**Search for a prescribed volume per atom among crystals that contain indium**

The target is a volume per atom of 25.969 Å³ within 0.700 Å³. Candidates are 12 crystals that contain indium, calculated successively with PBEsol in VASP. Each candidate's mean atomic mass is available beforehand:

```
candidate,structure,mean atomic mass (u)
Li6InAuS4,R-3,40.14
Al3Ga2In3As6P2,Pm,67.27
InSi,zinc blende,71.45
GaIn3As2N2,P-4m2,74.01
AlInCu,Fmmm,68.45
In6As5N,P31m,89.79
Ga2In3As5,C2,85.85
In2Te3,P6_1,122.49
In4PN3,Pm,66.53
Cs3RbLi2In2I12,R3m,112.53
In12Bi2SbAs3P6,P1,97.01
YInPt2Sb,P4/nmm,143.13
```

Earlier results show that crystals that contain indium with a higher mean atomic mass mostly have a larger volume per atom. The selection follows this trend.

1. First, Cs3RbLi2In2I12 is calculated: 39.979 Å³.
2. To lower the result, the next candidate has a lower mean atomic mass: In4PN3 at 66.53 u, yielding 17.637 Å³.
3. Linear estimation suggests a mean atomic mass of about 83.68 u. Among those left, Ga2In3As5 (85.85 u) is closest, with a result of 25.882 Å³.

This crystal is the one sought, and the search ends.